The density of CdPdSi (Fmmm) as a function of pressure

Calculations with PET-MAD-S 1.6, run in UPET, are used to locate the pressure at which the density of CdPdSi (Fmmm) comes to 8.35 g/cm³, with a tolerance of 0.02 g/cm³. Calculations are available at 0, 1.5, 3 and 4.5 GPa and at no other settings.

The first run, at 0 GPa, gives 8.04 g/cm³. With the current result too low, the next step follows from the fact that pressure raises the density. That step is 1.5 GPa, and its value is 8.15 g/cm³. A straight line through the last two runs reaches the target at about 4.2 GPa. The nearest available setting is 4.5 GPa, which gives 8.34 g/cm³. This lies within the tolerance of the target, and the search ends after three runs.